The aim is to find, among 10 crystals that contain titanium, one with a mean nearest-neighbour distance of 1.990 Å within 0.030 Å. Candidates are calculated one after the other with MACE-MPA-0 in MACE. For all candidates, the mean atomic mass is known in advance:

| candidate | mean atomic mass (u) |
|---|---|
| Mg4TiSiO8 (F-43m) | 21.5 |
| Zr6TiGeO16 (C2) | 38.5 |
| Ti2CoCuSb2 (R3m) | 77.0 |
| ZrTi3Si4 (Pmm2) | 43.4 |
| TiTaCo2Si2 (Pmn2_1) | 67.1 |
| SrHfTiPbO6 (F-43m) | 61.7 |
| Ti4Ni2PdPtSi4 (Pm) | 60.2 |
| CeTi2Ga2Sb (P4mm) | 82.8 |
| TiAl4Mo (F222) | 42.0 |
| TiNbAlRu (F-43m) | 67.2 |

Earlier results for crystals that contain titanium show that those with a higher mean atomic mass mostly have a larger mean nearest-neighbour distance. This trend guides the choice of candidates.

Starting with ZrTi3Si4, the result is 2.613 Å.

This is too high, so a crystal with a lower mean atomic mass is next: Mg4TiSiO8, with a mean atomic mass of 21.5 u. It gives 1.853 Å.

This lies below the target. With its higher mean atomic mass of 38.5 u, Zr6TiGeO16 is calculated next and gives 1.977 Å.

The crystal matches the target value 1.990 Å within the tolerance, which ends the search.